Which of the crystals of space group P3m1 comes closest to the wanted Debye temperature

This page tracks a search through 14 crystals of space group P3m1 for a Debye temperature of 135.34 K within 20.00 K, with each candidate calculated separately in UPET 0.3.1 at the PET-MAD-S 1.6 level. Earlier calculations already give the mean nearest-neighbour distance of each candidate, as listed in the table below.

| candidate | mean nearest-neighbour distance (Å) |
|---|---|
| InB5Sb4As2 | 2.218 |
| CsRbSnF6 | 2.212 |
| Cu4BrCl3 | 2.322 |
| Y3Sc2InN6 | 2.351 |
| MgCd3Se2S2 | 2.548 |
| HfTa2CN2 | 2.208 |
| Mo3Si5C8 | 1.913 |
| Hg4TeS3 | 2.595 |
| Si4GeC | 2.170 |
| Ga2InAs3 | 2.482 |
| GaBAsP | 2.155 |
| In6AsP5 | 2.561 |
| CdCuS2 | 2.353 |
| LiInS2 | 2.408 |

Among crystals of space group P3m1, a larger mean nearest-neighbour distance has mostly gone together with a lower Debye temperature in earlier results. We use this to choose the next candidate.

A first calculation for Ga2InAs3 gives a Debye temperature of 285.37 K. The target lies below this value. The next crystal should have a larger mean nearest-neighbour distance, and Hg4TeS3, at 2.595 Å, is chosen. Its result is 147.66 K. Since the result agrees with the target value, 135.34 K, within the tolerance, this is the crystal we wanted.